A wanted volume per atom among crystals that contain tungsten

Which of 14 crystals that contain tungsten has a volume per atom of 18.299 Å³, within 0.300 Å³? Candidates are calculated one by one with PBE+D3(BJ) in GPAW 26.7.0. Known in advance, the mean atomic mass of each candidate is listed below:

```
candidate	structure	mean atomic mass (u)
Nb2W2TeSe7	P3m1	102.82
TiWMo2Te8	Pm	120.37
TaW3Se6S2	Pm	105.87
WP2	I4/mmm	81.93
W3MoSe12	P4	99.70
WMoP2Cl2	P-6m2	68.77
TaWSe4	P-6m2	113.45
ReW2MoSe8	P-6m2	106.80
Nb2W2SeS7	P3m1	71.41
W2SeS3	P-3m1	90.47
W3SnSe4S4	Pmm2	92.86
WMo3Se8	Pm	91.95
Nb2W2SeS7	Pm	71.41
W2Mo2Se7S	P3m1	95.37
```

Earlier results for crystals that contain tungsten show that a higher mean atomic mass mostly goes with a larger volume per atom. This guides the choice.

The first candidate is WMoP2Cl2. Its volume per atom comes out as 17.017 Å³. Too low. A crystal with a higher mean atomic mass comes next: Nb2W2SeS7 (P3m1), at 71.41 u. It gives 18.278 Å³. The search ends here, after two runs. This crystal is the one sought.